Finding the pressure that gives Si3Ge2SnC2 (Pm) a chosen change in volume per atom

The task is to find the pressure at which Si3Ge2SnC2 (Pm) has a change in volume per atom of −13.04 %, within 0.40 %, using r2SCAN in VASP. The choice is limited to 5, 10, 15 and 20 GPa, since runs are possible only there.

The search starts at 15 GPa, which gives −10.40 %. The value is too high. With one run the direction is unknown, so a second is made at 5 GPa, giving −4.18 %. A straight line through the last two runs reaches the target at about 19.2 GPa. The nearest available setting, 20 GPa, gives −12.88 %. This is within the tolerance, so the search ends after three runs.